For Zr5HfN6 (C2/m), the question was at which strain along [001] under uniaxial stress its volume per atom would equal 12.164 Å³, to within 0.004 Å³. Runs with PET-MAD-S 1.6 in UPET 0.3.1 were made to answer it. Only the settings 0, +0.5, +1 and +1.5 % were available for the runs.

At 0 %, the first run gave 12.079 Å³. The result up to this point had been too low. As stretching a crystal usually gives it more volume, +0.5 % lay on the side that should correct this, and it gave 12.107 Å³. A straight line through the last two runs reached the target at about +1.52 %. The nearest available setting was +1.5 %, which gave 12.162 Å³. The search was therefore finished, having reached 12.164 Å³ within the tolerance.